Calculations with PET-OMat-S in UPET are used to determine the strain along [001] under uniaxial stress at which Si8Ge3C5 (Cm) has a uniaxial stress of 2.232 GPa, to within 0.500 GPa. It should be kept in mind that the calculations were restricted to -2.4, -1.2, +1.2 and +2.4 %.

We begin at -2.4 %, where the calculation yields -5.221 GPa. The current value is too low, and the physics offers a clear guide here: more stretching needs more tensile stress. Following this, the search turns to +1.2 %, where the value is 2.403 GPa. That result is close enough to the target, so no further runs are needed. In total the search took two runs. Between the calculated points, exactly 2.232 GPa corresponds to roughly +1.12 %.